We're looking among 9 crystals of space group P3m1 for one with a density of states near the Fermi level of 0.487 states/eV per atom, give or take 0.020 states/eV per atom. Each candidate is calculated with PBE in VASP 6.6.1, one after the other. One thing to keep in mind: the structures were relaxed beforehand with a different method, PBE+D3(BJ). What we already know for every candidate is the mean atomic mass, listed here.

| candidate | mean atomic mass (u) |
|---|---|
| ReMoSe2S2 | 84 |
| ReWSe2S2 | 99 |
| VSnSeS3 | 57 |
| VWSeS3 | 68 |
| TaReSe2S2 | 98 |
| VMoSeS3 | 54 |
| GaCuSb2Se5 | 86 |
| PtReSe2S2 | 101 |
| ReMoSeS3 | 76 |

Earlier results for crystals of space group P3m1 show that those with a higher mean atomic mass mostly have a higher density of states near the Fermi level. That gives us a way to choose the next candidate.

We start with VWSeS3, and its density of states near the Fermi level comes out at 0.343 states/eV per atom. The value is below the target, so we move to ReMoSe2S2, with its higher mean atomic mass of 84 u. It gives 0.482 states/eV per atom. This is close enough to the target of 0.487 states/eV per atom, so the search can stop with this crystal.